The question here is at which biaxial strain in the (001) plane the volume per atom of SnO2 (I4_1/amd) reaches 13.604 Å³, within 0.020 Å³, and calculations with PBEsol in the unnamed plane-wave code are used to answer it. The calculations, however, can be carried out only at the settings -1.2, 0, +1.2 and +2.4 %, and the answer must therefore be sought among these values.

At 0 %, the starting point, the result is 13.743 Å³.

It is known that stretching a crystal usually gives it more volume. With the current value too high, this fixes the side on which the search must continue, and the run with −1.2 % returned 13.608 Å³.

This lies within the tolerance, and the search ends here.